The biaxial strain in the (001) plane is varied until the band gap of Ga3Fe (P4_2/mnm), calculated with r2SCAN in VASP, lies within 0.005 eV of 0.616 eV. Calculations are available only at -1.2, 0, +1.2 and +2.4 %.

Starting at 0 %, the value is 0.601 eV. Too low, but a single run gives no direction. A second run at +1.2 % gives 0.568 eV. Since the last step went the wrong way, -1.2 %, on the other side, comes next and gives 0.614 eV. This meets the target of 0.616 eV within the tolerance after three runs.